**On the biaxial strain in the (0001) plane required for a target band gap in PbSbAsO6 (P312)**

The aim is to find the biaxial strain in the (0001) plane that brings the band gap of PbSbAsO6 (P312) to 2.150 eV within 0.040 eV, using r2SCAN calculations performed in VASP. Before these calculations, all structures were relaxed with PBEsol. The available runs are restricted to the settings -2.4, -1.2, 0, +1.2 and +2.4 %.

The search starts at 0 %, where the result is 2.385 eV. As the value is too high and its dependence on the setting is not yet known, the next run is placed at +2.4 %. It gives 1.931 eV. A linear estimate from the last two runs places the target near +1.2 %. The closest setting available, +1.2 %, yields 2.159 eV. This meets the target within the tolerance, and the search is concluded.